Target: an elastic constant C12 of 10 GPa, within 1 GPa. Candidates: 11 crystals that contain iodine. Method: MACE-MPA-0 in MACE 0.3.16, one candidate per run. For each candidate, the volume per atom is known from earlier calculations. The values are as follows.

\begin{tabular}{lrr}
\hline
candidate & structure & volume per atom (Å³) \\
\hline
Cs2LiInI6 & P4/mmm & 45.7 \\
Cs2AgSbI6 & P4/mmm & 45.8 \\
CaLi4Se2I2 & P4/mmm & 27.5 \\
Cs2AuSbI6 & P4/mmm & 45.4 \\
MgScSe2I & I-4m2 & 30.3 \\
SrI2 & fluorite & 43.5 \\
NaNdBiI & P4/mmm & 34.8 \\
Cs2GaAuI6 & P4/mmm & 41.6 \\
CsTlI2 & P4/mmm & 44.5 \\
K3ICl2 & P-6m2 & 36.7 \\
CsNaI2 & P-3m1 & 46.2 \\
\hline
\end{tabular}

In earlier results for crystals that contain iodine, a lower elastic constant C12 mostly comes with a larger volume per atom. Candidates are chosen with this in mind.

1. The first candidate is CsNaI2. Its elastic constant C12 comes out at 7 GPa.
2. Since the value is too low, we try SrI2. Its volume per atom of 43.5 Å³ is smaller. The result is 10 GPa.

This crystal matches the target of 10 GPa. No further candidates are needed.